The mean nearest-neighbour distance of KNi2Se2 (I4/mmm) should come to 2.524 Å, within 0.003 Å. The pressure that achieves this is sought with PET-MAD-S 1.6 in UPET. At 0, 1.5, 3 and 4.5 GPa a run is possible, and at no other setting.

A first calculation at 4.5 GPa returns 2.515 Å.
The value so far is too low. Since pressure usually brings the atoms closer together, the next setting is 1.5 GPa. It gives 2.546 Å.
A straight line through the last two runs reaches the target near 3.6 GPa. The nearest available setting is 3 GPa, which gives 2.529 Å.
With 3 GPa and 4.5 GPa adjacent and the target of 2.524 Å between their results, the search can go no further. Each misses the tolerance. The closer one is 3 GPa, giving 2.529 Å. A line through both results meets the target at about 3.5 GPa.